We want to find, among 10 crystals that contain oxygen, one whose density is 8.0 g/cm³ to within 0.2 g/cm³. Each candidate is calculated in turn with LAK in VASP. Below we list the mean atomic mass of all candidates, which is already known.

| candidate | mean atomic mass (u) |
|---|---|
| Sr2BiSbO6 (C2/m) | 60 |
| SiGeO4 (F-43m) | 27 |
| KSn4P3O12 (R3c) | 40 |
| Sr2CuWO6 (I4/m) | 52 |
| Zr2HfTiO8 (P-1) | 45 |
| SiGe3O8 (C2/m) | 31 |
| Ba3In2O5F2 (I4/mmm) | 63 |
| Ba2TiSnO6 (Pmm2) | 54 |
| TaPbSbO6 (F-43m) | 67 |
| PbZrO3 (Amm2) | 69 |

Earlier results for crystals that contain oxygen show that those with a higher mean atomic mass mostly have a higher density. This guides the choice of the next candidate.

A first calculation for Ba2TiSnO6 yields a density of 6.4 g/cm³. This is too low, so we turn to a crystal with a higher mean atomic mass: TaPbSbO6, with 67 u. It gives 8.1 g/cm³. That settles the search: this crystal is the one that was looked for.